**Screening crystals of space group Fm-3m that contain oxygen for a wanted longitudinal speed of sound**

We have 10 crystals of space group Fm-3m that contain oxygen and want the one whose longitudinal speed of sound is 5.33 km/s, within 0.04 km/s. Each candidate gets its own MACE-MPA-0 calculation in MACE 0.3.16, one after another. The table below gives the mean atomic mass, which we already have for each candidate.

```
candidate  mean atomic mass (u)
Ba2MgTeO6                    52
SrNb2PbO6                    58
TiSiPb2O6                    59
NaTa2BiO6                    69
HfNbPb2O6                    78
HfTiPb2O6                    74
Sr2HfFeO6                    51
Ba2TaAsO6                    63
Ba2InOsO6                    68
Ba2FeBiO6                    64
```

So, going by earlier results for crystals of space group Fm-3m that contain oxygen, a higher mean atomic mass mostly means a lower longitudinal speed of sound, and that is how the candidate is chosen.

1. We start with HfTiPb2O6, and its longitudinal speed of sound comes out as 5.02 km/s.
2. We're below the target, so we pick Ba2InOsO6, whose mean atomic mass of 68 u is lower. That gives 5.33 km/s.

So this is the crystal we were looking for.